Finding the biaxial strain in the (0001) plane that gives Ba6NaLiN2 (P-6m2) a chosen mean nearest-neighbour distance

This part searches for a value of the biaxial strain in the (0001) plane that brings the mean nearest-neighbour distance of Ba6NaLiN2 (P-6m2) to 3.003 Å. Results within 0.002 Å count as a match. The method is PBEsol, and the program is VASP. We were limited to runs at 0, +1, +2 and +3 %.

I started at 0 %. This gives 2.991 Å. So far the result is too low. Since stretching a crystal usually moves its atoms apart, the next setting should be +1 %. The run with +1 % gives 3.002 Å. This is within the tolerance. The search is complete.